### Control of the mean nearest-neighbour distance of ZrHf3O8 (P-42m) through the strain along [001] under uniaxial stress

At what strain along [001] under uniaxial stress does the mean nearest-neighbour distance of ZrHf3O8 (P-42m) come to 2.053 Å, within 0.001 Å? Calculations with PBEsol in ABINIT 10.8.3 provide the answer. I could run the calculations only at the following settings: -2, -1, 0, +1 and +2 %.

The starting point was 0 %, where the value came out as 2.050 Å. The result lay below the target, and with only one run the direction was unclear. A run at −1 % gave 2.053 Å. This falls within the tolerance, and the search was complete.